Using SevenNet-l3i5 in SevenNet 0.13.0, I looked for the pressure that brings the lattice parameter c of Ta2Se5 (Cmmm) to 5.0097 Å, to within 0.0010 Å. I should say that runs are possible at 0, 0.5, 1, 1.5 and 2 GPa and at nothing in between.

The first run was at 0 GPa, with a result of 5.0183 Å. Up to now the value is too high. It is known that pressure usually shortens the lattice parameters. Following that, the search moves on to 0.5 GPa, where the result is 5.0139 Å. Going by a straight line through the last two points, the target should be reached near 0.98 GPa. The nearest available setting, 1 GPa, gave 5.0102 Å. That meets the target within the tolerance, so there was no need to go further. In all, the search used three runs.

I have collected all of these runs in the table below, kept in the order in which they were made.

```
pressure (GPa),c (Å)
0,5.0183
0.5,5.0139
1,5.0102
```